The question is which of 12 indium-doped crystals has a substitution energy of 3.28 eV, within 0.10 eV. The substitution energy is calculated with PBEsol in Quantum ESPRESSO, one candidate at a time. Earlier calculations supply the distance to the site's neighbours of the candidates, which the table below collects.

```
candidate	crystal structure	defect	mean distance to neighbours (Å)
PtS	P4_2/mmc	In-doped, cell of 32 atoms	2.562
Cd2HgSeS2	P3m1	In-doped, cell of 24 atoms	2.586
AlP	zinc blende	In-doped, cell of 32 atoms	2.514
Zn2Al3GaO8	R-3m	In-doped, cell of 28 atoms	2.077
CoNiSi4	P4/mmm	In-doped, −1% biaxial strain in the (001) plane, cell of 24 atoms	2.432
CdPbSeS	R3m	In-doped, cell of 28 atoms	2.807
Si3Ge3N8	Pm	In-doped, cell of 28 atoms	2.019
CaHg	CsCl type	In-doped, cell of 32 atoms	3.260
Sc2CdO4	R3m	In-doped, cell of 28 atoms	2.146
SiC	wurtzite	In-doped, cell of 36 atoms	2.132
CdTe	I-4m2	In-doped, +0.75% biaxial strain in the (001) plane, cell of 32 atoms	2.913
ZnCdSn2O6	R3	In-doped, cell of 40 atoms	2.173
```

For indium-doped crystals, earlier results show that a larger distance to the site's neighbours mostly goes with a lower substitution energy, and this guides the choice.

First, In-doped AlP is calculated, giving 0.81 eV. Since the result is too low, In-doped Si3Ge3N8 is taken next, with its smaller distance to the site's neighbours of 2.019 Å. It gives 3.31 eV. The result meets the target of 3.28 eV within the tolerance, so this is the crystal sought.